## Screening crystals of space group C2/m for a target band gap

We searched among 11 crystals of space group C2/m for one with a band gap of 2.74 eV, within 0.10 eV, calculating the band gap with MS2 in GPAW for one candidate at a time. The structures entering the calculations were taken from an earlier relaxation with PBE. The table below gives the known mean atomic mass for every candidate.

| candidate | mean atomic mass (u) |
|---|---|
| NiCu6 | 62.9 |
| Y4AlN5 | 45.3 |
| TiO2 | 26.6 |
| MgAu2SnSe4 | 106.6 |
| In2O3 | 55.5 |
| InCu7O4 | 52.0 |
| CoNiRu2Si8 | 45.4 |
| Li6Br3N | 29.5 |
| Zn2Al2GaInO8 | 35.5 |
| Si2Ge | 42.9 |
| V2CoNiSi8 | 37.0 |

Earlier results for crystals of space group C2/m link a higher mean atomic mass to a smaller band gap in most cases, and this tendency served as a guide in choosing among them.

The first candidate, MgAu2SnSe4, gives a band gap of 0.00 eV.

As the value lies below the target, the search continued with InCu7O4, which has a lower mean atomic mass of 52.0 u and gives 0.48 eV.

This is below the target, so we turned to a crystal with a lower mean atomic mass, namely TiO2 (26.6 u), which gives 3.14 eV.

A straight line through the last two results puts the target at a mean atomic mass of about 30.4 u. Of the candidates left, Li6Br3N comes nearest, with 29.5 u. It gives 2.74 eV.

Li6Br3N meets the target with 2.74 eV, after four runs in total.